# Locating a wanted density among crystals that contain nickel

Here the question is which of 12 crystals that contain nickel reaches a density of 10.9 g/cm³, within 0.3 g/cm³. We answer it by calculating one candidate after another with SevenNet-l3i5 in SevenNet. We already know the mean atomic mass of every candidate and list it below.

```
candidate,structure,mean atomic mass (u)
NiCu,NiAs type,61.1
VNiSb,half-Heusler,77.1
MnFeNi3Pt3,P4mm,109.0
VFeNiGe,F-43m,59.5
NdCoNi2B4,Pm,45.5
Ti2Al9NiPt3,R3,65.5
Fe3Co4Ni,Amm2,57.7
NiRu,R-3m,79.9
Ni3Ag2AuSn2,Pmm2,103.3
Ni3Sb,Cu3Au type,74.5
CoNi2Pt3,C2/m,126.9
NiCu,WC type,61.1
```

Earlier results for crystals that contain nickel show that those with a higher mean atomic mass mostly have a higher density, and this guides the choice of the next candidate.

For the first candidate, VFeNiGe, the calculation gives 8.3 g/cm³. To raise the result, the next candidate is NiRu, whose mean atomic mass of 79.9 u is higher. It gives 10.5 g/cm³. That is too low, so the next candidate has a higher mean atomic mass: Ni3Ag2AuSn2, at 103.3 u. It gives 10.7 g/cm³. This crystal fits the target of 10.9 g/cm³, and the search concludes after three runs in total.